Pressure and the lattice parameter a of TiAl (P4/mmm)

This section determines the pressure at which the lattice parameter a of TiAl (P4/mmm) reaches 2.6779 Å, within 0.0060 Å, using PBEsol calculations in the unnamed plane-wave code. Runs can be carried out at 0, 5, 10, 15 and 20 GPa, and at no other setting.

The opening run is made at 0 GPa and gives 2.7942 Å. It is known that pressure usually shortens the lattice parameters. As the result so far is too high, the search moves to 5 GPa, where the value is 2.7589 Å. A straight line through the last two runs reaches the target at about 16.5 GPa. The nearest available setting is 15 GPa, which gives 2.7012 Å. Following a straight line through the two latest results leads to about 19.0 GPa. The nearest setting, 20 GPa, produces 2.6769 Å. This satisfies the tolerance, which concludes the search.